# A search among crystals of space group I-42d for a chosen minimum direct gap

The question was which of 9 crystals of space group I-42d has a minimum direct gap of 4.274 eV, within 0.100 eV. The minimum direct gap had to be calculated with r2SCAN+D3(BJ) in VASP for one candidate at a time.

Earlier calculations provide the mean nearest-neighbour distance for all of the candidates, which I list here.

| candidate | mean nearest-neighbour distance (Å) |
|---|---|
| MgSnAs2 | 2.60 |
| SiS2 | 2.13 |
| MgCdTe2 | 2.79 |
| AlAuS2 | 2.31 |
| MgSiN2 | 1.83 |
| AlAuTe2 | 2.65 |
| MgGeAs2 | 2.47 |
| MgSiAs2 | 2.41 |
| AlAuSe2 | 2.44 |

In earlier results for crystals of space group I-42d, the mean nearest-neighbour distances and minimum direct gaps mostly move in opposite directions, a larger mean nearest-neighbour distance going with a smaller minimum direct gap. I used this when choosing among the candidates. The search began with MgCdTe2, which gave 2.170 eV. The result being too low, the next candidate was AlAuS2, which has a smaller mean nearest-neighbour distance (2.31 Å). It gave 1.330 eV. With AlAuS2 the result moved the wrong way, contrary to expectation from the mean nearest-neighbour distance. Other factors evidently play a part, and I carried on with the search. To bring the value up, the next crystal needed a smaller mean nearest-neighbour distance. I took MgSiN2, with 1.83 Å, and the result was 4.274 eV. This is the crystal sought. The search took three runs in total.